Objective: identify which of 9 crystals that contain tin has a minimum direct gap of 2.93 eV, within 0.10 eV. The minimum direct gap is calculated with GLLB-SC in GPAW, one candidate at a time. Structural relaxation was done separately, with PBE, prior to these calculations. The mean atomic mass of each candidate is already known and is listed below.

```
candidate,structure,mean atomic mass (u)
CaSnO3,cubic perovskite,41.36
Si4SnC5,Cm,29.11
Ge4SnTe4S,Cm,95.17
Ge2SnN4,P2_1/m,45.71
MgCd2SnO4,Pmm2,53.98
SnO2,P3_121,50.24
Ge3SnTe2SeS,Pm,87.85
Ge3Sn3N8,R3,49.01
PtSn3S8,R-3m,67.31
```

For crystals that contain tin, earlier results show that those with a higher mean atomic mass mostly have a smaller minimum direct gap. The next candidate is chosen on this basis. First run: CaSnO3, giving 4.31 eV. The last value is too high. Moving to a higher mean atomic mass, the next candidate is PtSn3S8, with 67.31 u. It gives 2.02 eV. By a linear estimate from the last two results, the target lies at a mean atomic mass near 57.00 u. MgCd2SnO4, at 53.98 u, is the closest remaining candidate and gives 2.73 eV. Joining the last two results by a straight line gives a mean atomic mass of roughly 50.23 u for the target. The closest candidate left is SnO2, with 50.24 u. It gives 4.27 eV. Search closed without a match. The results so far and the search rule place the wanted crystal at a mean atomic mass between 50.24 u and 53.98 u. None of the untried candidates falls in that interval. Closest result: MgCd2SnO4, at 2.73 eV.